SrC2 (I4/mmm): adjusting strain along [110] under uniaxial stress to reach a set band gap

At what strain along [110] under uniaxial stress does SrC2 (I4/mmm) have a band gap of 2.817 eV, within 0.009 eV? HSE06@PBE runs in GPAW 26.7.0 are used to find out. All crystals were relaxed with PBE first. Runs are possible only at -3, -1.5, 0, +1.5 and +3 %.

The first run, at −1.5 %, gives 2.873 eV. The value exceeds the target. To find the direction, a second run is made at 0 %. Result: 2.918 eV. Drawing a straight line through the last two results puts the target at about −3.4 %. The run at −3 %, the nearest setting, gives 2.822 eV. Close enough to 2.817 eV. The search stops after three runs.

Listed here in chronological order are all the runs just described.

```
strain (%),band gap (eV)
-1.5,2.873
0,2.918
-3,2.822
```